To find which of 11 crystals of space group P1 reaches a transverse speed of sound of 2.301 km/s within 0.100 km/s, we ran SevenNet-l3i5 calculations in SevenNet, one candidate at a time. The mean nearest-neighbour distance of each candidate was already known from earlier calculations and is listed below.

| candidate | mean nearest-neighbour distance (Å) |
|---|---|
| La9Pd5Pt | 2.999 |
| ScGaSiGeO7 | 1.762 |
| ZrGe2S2O4 | 1.890 |
| Ga2CuAgTe2SeS | 2.453 |
| Cd4SiGe3As4P4 | 2.422 |
| CsAlSiO4 | 1.848 |
| Al3GaPb2O8 | 1.857 |
| La9Pd4Pt2 | 2.995 |
| Al2GaInSbP3 | 2.440 |
| LuYSiGeO7 | 1.790 |
| GaInP2N4O2 | 1.683 |

Earlier results had shown that, for crystals of space group P1, the mean nearest-neighbour distance and transverse speed of sound mostly move in opposite directions, a larger mean nearest-neighbour distance going with a lower transverse speed of sound. This informed the choice.

First calculated was ScGaSiGeO7, with a transverse speed of sound of 3.613 km/s. The value was above the target. We moved to a larger mean nearest-neighbour distance and took Ga2CuAgTe2SeS (2.453 Å), which gave 1.771 km/s. The value was below the target. We moved to a smaller mean nearest-neighbour distance and took Cd4SiGe3As4P4 (2.422 Å), which gave 2.139 km/s. This was too low, so a crystal with a smaller mean nearest-neighbour distance came next: Al3GaPb2O8, whose mean nearest-neighbour distance is 1.857 Å. It gave 2.492 km/s. Too high. The next candidate, ZrGe2S2O4, had a larger mean nearest-neighbour distance of 1.890 Å and came out at 2.418 km/s. Between 1.890 Å and 2.422 Å was where the mean nearest-neighbour distance of the wanted crystal should have been, according to the search rule and the results collected. When the search ended, no candidate left untried had a mean nearest-neighbour distance in that range. The result nearest to it came from ZrGe2S2O4, at 2.418 km/s.